At which pressure does the volume per atom of KCdCO3F (P-6m2) reach 13.71 Å³, to within 0.05 Å³? Calculations with r2SCAN in VASP 6.6.1 are used to find out. A run may be requested at 0, 1.5, 3 and 6 GPa, but not at any other setting.

The first run, at 6 GPa, gives 13.04 Å³. As things stand the result is too low. We know that pressure lowers the volume per atom, and this points towards 3 GPa. That setting gives 13.47 Å³. A straight line through the last two runs reaches the target at about 1.3 GPa. The nearest available setting is 1.5 GPa, which gives 13.73 Å³. That is close enough to the target to count, and the search ends here.

Below, the runs just described are listed in the order in which they took place.

```
pressure (GPa),volume per atom (Å³)
6,13.04
3,13.47
1.5,13.73
```